### Screening crystals that contain vanadium by net spin moment per atom

The search asks which of 10 crystals that contain vanadium has a net spin moment per atom of 0.254 μB, within 0.006 μB. The net spin moment per atom is calculated with PBEsol in SIESTA, one candidate at a time. The calculations start from crystal structures that had previously been relaxed with PBE+D3(BJ).

The table below shows the density of states near the Fermi level of every candidate, as known from earlier calculations.

```
candidate         DOS within 0.2 eV of the Fermi level (states/eV per atom)
VSn2Se4S2 (C2/m)                                                       0.58
V2Se3S (P3m1)                                                          0.42
VClO (Pmmn)                                                            0.80
VSn2Se2S4 (P3m1)                                                       0.32
VSnTe4 (P3m1)                                                          0.74
VMoS4 (P-6m2)                                                          0.34
VSnSe4 (P2/m)                                                          0.56
VWS4 (P-6m2)                                                           0.41
ZrHfVTe6 (P3m1)                                                        0.49
ZrHfVSe6 (P3m1)                                                        0.33
```

The choice of candidates followed a trend seen in earlier results for crystals that contain vanadium, where a higher density of states near the Fermi level mostly comes with a larger net spin moment per atom. The search begins with ZrHfVSe6, and the calculation gives 0.123 μB. Since the value lies below the target, the search moves to a higher density of states near the Fermi level and takes ZrHfVTe6 (0.49 states/eV per atom), which yields 0.140 μB. The result is too low. A crystal with a higher density of states near the Fermi level is chosen next, namely VSn2Se4S2, with 0.58 states/eV per atom, and the calculation gives 0.123 μB. With VSn2Se4S2, the result moved the wrong way despite the rule of thumb, so other factors besides the density of states near the Fermi level play a part. The search is continued. Being below the target, this calls for a higher density of states near the Fermi level. The next candidate is therefore VSnTe4, whose density of states near the Fermi level of 0.74 states/eV per atom leads to 0.256 μB. With this the search ended, since this crystal meets the target of 0.254 μB, after four runs in total.